Screening of crystals of space group Cmcm that contain oxygen for band gap

The objective is to find, among 14 crystals of space group Cmcm that contain oxygen, a crystal whose band gap is 0.935 eV within 0.200 eV. Each candidate is calculated separately with PBE in GPAW. Structural relaxation was carried out in advance with PBEsol, not with the method used for the values reported here.

For all candidates, the mean atomic mass is available in advance, as given in the following table.

| candidate | mean atomic mass (u) |
|---|---|
| Y3NbO7 | 43 |
| Li4ZrO4 | 20 |
| ScBiSeO2 | 73 |
| NaClO4 | 20 |
| PbZrO3 | 69 |
| MgTi2O5 | 25 |
| BaCuO2 | 58 |
| La3NbO7 | 57 |
| SrZrO3 | 45 |
| LiTaO3 | 47 |
| MgHf2O5 | 58 |
| MgSn2O5 | 43 |
| SrNiTeO | 72 |
| SrCuO2 | 46 |

The selection relies on a trend seen in earlier results for crystals of space group Cmcm that contain oxygen: those with a higher mean atomic mass mostly have a smaller band gap.

1. Starting with MgTi2O5, the calculation yields a band gap of 2.856 eV.
2. With the result too high, a candidate with a higher mean atomic mass is selected, namely Y3NbO7 at 43 u. It yields 2.895 eV.
3. The result for Y3NbO7 moved away from the target, contrary to the rule of thumb. This indicates that the mean atomic mass is not the sole factor. The search continues. To lower the result, the next crystal has a higher mean atomic mass: MgHf2O5, at 58 u. Its calculation gives 4.976 eV.
4. Contrary to the rule of thumb, the result for MgHf2O5 is further from the target than before. This shows that the mean atomic mass is not all that matters, and the search goes on. Since the result exceeds the target, the next candidate should have a higher mean atomic mass. This is ScBiSeO2 (73 u), which gives 0.952 eV.

This crystal matches the target of 0.935 eV within the tolerance. The search ends after four runs.